We search 13 crystals of space group Cm that contain nitrogen for one whose density equals 5.762 g/cm³ within 0.100 g/cm³. Each candidate requires a calculation with CHGNet 0.3.0, carried out in the chgnet package.

The candidates and their known mean atomic mass are as follows.

<table>
<tr><th>candidate</th><th>mean atomic mass (u)</th></tr>
<tr><td>SiGeN2O</td><td>28.9</td></tr>
<tr><td>GaAl3N4</td><td>25.8</td></tr>
<tr><td>Al3InAs3N</td><td>54.3</td></tr>
<tr><td>GaAlN2</td><td>31.2</td></tr>
<tr><td>AlGa7N8</td><td>39.2</td></tr>
<tr><td>Ti3CrCN3</td><td>31.2</td></tr>
<tr><td>Al2GaIn5N8</td><td>50.6</td></tr>
<tr><td>Ga3InN4</td><td>47.5</td></tr>
<tr><td>Al5GaN6</td><td>24.1</td></tr>
<tr><td>Y4Sc2GaInN8</td><td>46.4</td></tr>
<tr><td>Nb2VN3</td><td>46.5</td></tr>
<tr><td>Al5InN6</td><td>27.8</td></tr>
<tr><td>ScBN2</td><td>20.9</td></tr>
</table>

The choice is guided by earlier results for crystals of space group Cm that contain nitrogen, which show that those with a higher mean atomic mass mostly have a higher density. The search opens with Ti3CrCN3. Its density is 5.490 g/cm³. Since the value lies below the target, AlGa7N8 follows, with its higher mean atomic mass of 39.2 u. It yields 5.634 g/cm³. A straight line through the last two results puts the target at a mean atomic mass of about 46.3 u. Of the remaining candidates, Y4Sc2GaInN8 comes nearest (46.4 u), and it gives 5.815 g/cm³. With this value the target of 5.762 g/cm³ is met within the tolerance, and this crystal is taken as the one sought.